At which pressure does the lattice parameter a of Ga2InAs3 (Imm2) come to 4.151 Å, within 0.002 Å? We determine this with PET-OMat-S in UPET 0.3.1. The available settings are 0, 0.5, 1, 1.5 and 2 GPa, and no others.

Our first run uses 0 GPa and returns 4.164 Å. The value so far is too high. Since pressure usually shortens the lattice parameters, the next run moves to 1 GPa, which gives 4.140 Å.

A straight line through the two latest results crosses the target near 0.54 GPa. We therefore calculate at 0.5 GPa, the nearest setting, and get 4.152 Å. This is close enough to the target of 4.151 Å, which ends the search after three runs.